Here we search among crystals. There are 10 crystals that contain cadmium to choose from. We want a formation energy of -1.2598 eV/atom (within 0.0300 eV/atom). Each calculation uses VASP with r2SCAN+D3(BJ) and covers one candidate. To guide the choice, we use the mean atomic mass. It is known for all candidates, as listed below.

```
candidate            mean atomic mass (u)
CdSnO2 (P4/nmm)                      65.8
CdSn5O6 (Pmm2)                       66.8
CdSn5O6 (Pm)                         66.8
Rb2CdCl2F2 (P4/mmm)                  56.0
MgCdSnO3 (P4mm)                      50.6
Mg3CdSe2S2 (Cmm2)                    50.9
ZnCd5Se3S3 (P3m1)                    80.0
CdCu2SnO4 (I4mm)                     52.8
ZnCdBr2Cl2 (Cm)                      68.1
ZnCdSn2O4 (P4mm)                     59.9
```

In earlier results for crystals that contain cadmium, mean atomic mass and formation energy mostly rise together. So we pick candidates by their mean atomic mass. The first candidate is ZnCd5Se3S3. Its formation energy comes out at -0.7615 eV/atom. Too high, so the next pick has a lower mean atomic mass. That is ZnCdBr2Cl2, at 68.1 u, and it comes out at -1.2663 eV/atom. This crystal meets the target, -1.2598 eV/atom, and we stop after two runs.